Search over biaxial strain in the (10-10) plane for a specified strain normal to the plane of Mg2SiO4 (P-3m1)

The aim is to establish, by PBEsol calculations in the unnamed code, the biaxial strain in the (10-10) plane at which the strain normal to the plane of Mg2SiO4 (P-3m1) equals 3.147 % to within 0.300 %. Runs are limited to -3, -1.5, +1.5 and +3 %, and no intermediate settings are available.

The first run, at +1.5 %, gives -1.123 %. The value so far is too low. Since a crystal that is stretched in a plane usually gets thinner across it, the next setting is -3 %, on the side this indicates. It gives 3.026 %. The result is within tolerance of the target of 3.147 %, and the search closes here.